Adjusting pressure to reach a target mean nearest-neighbour distance in ScAlO3 (R32)

At which pressure does the mean nearest-neighbour distance of ScAlO3 (R32) reach 1.9432 Å, within 0.0010 Å? We answer this with calculations using PBEsol in Quantum ESPRESSO. Runs can be done at 0, 2, 4 and 8 GPa, and at no other setting.

Starting at 0 GPa, the calculation gives 1.9559 Å. At this point the result is too high. It is known that pressure usually brings the atoms closer together. Applying this, the next setting is 2 GPa, and the run gives 1.9498 Å. A straight line through the last two runs reaches the target at about 4.2 GPa. The nearest available setting is 4 GPa, and it gives 1.9435 Å. The value is close enough to the target of 1.9432 Å, so no further run is needed.